Goal: an in-plane stress of −4.790 GPa ± 0.500 GPa for Zr2Ti2VN5 (R-3m), by varying the biaxial strain in the (0001) plane. Calculations: SevenNet-0, SevenNet 0.13.0. Only the settings -1.6, -0.8, +0.8 and +1.6 % are available for runs.

A first run at +1.6 % yields 4.539 GPa.

Value too high. Since more stretching needs more tensile stress, next: −0.8 %, giving −2.326 GPa.

A linear estimate puts the target at about −1.66 %, so −1.6 % is next and gives −4.865 GPa.

This lies within the tolerance. Done after three runs.

The runs are listed below in the order in which they were made.

| strain (%) | in-plane stress (GPa) |
|---|---|
| 1.6 | 4.539 |
| −0.8 | −2.326 |
| −1.6 | −4.865 |